The target is a lattice parameter c of 10.8309 Å for Ba6GaBiO2 (P4/mmm), with a tolerance of 0.0080 Å. The setting varied is the share of Ba replaced by Sr. Each run uses r2SCAN+rVV10 in the unnamed plane-wave code. Calculations could be carried out at 0, 16.7, 50, 83.3 and 100 % and at no other settings.

We begin at 16.7 %. The result is 10.8132 Å. This is too low. One run does not show which direction to go, so a second run is made at 50 %. It gives 10.5328 Å. The result moved away from the target. We switch to 0 %, on the opposite side. This gives 10.8321 Å. The target is reached at 0 %, with 10.8321 Å. In total, three runs were made.